# In-plane stress of Si5Ge3Sn2 (R3m) as a function of biaxial strain in the (0001) plane

GFN1-xTB calculations in tblite 0.8.0 locate the biaxial strain in the (0001) plane that gives Si5Ge3Sn2 (R3m) an in-plane stress of 0.8 GPa, within 0.2 GPa. We can run calculations only at -1.5, -0.75, +0.75 and +1.5 %.

Starting at -1.5 %, the result is -1.9 GPa. The current result is too low, and more stretching needs more tensile stress. The search therefore tries +0.75 % next and obtains 0.9 GPa. This lies within the tolerance around the target of 0.8 GPa, so the search stops after two runs. Exactly 0.8 GPa falls at approximately +0.670 % when we interpolate between runs.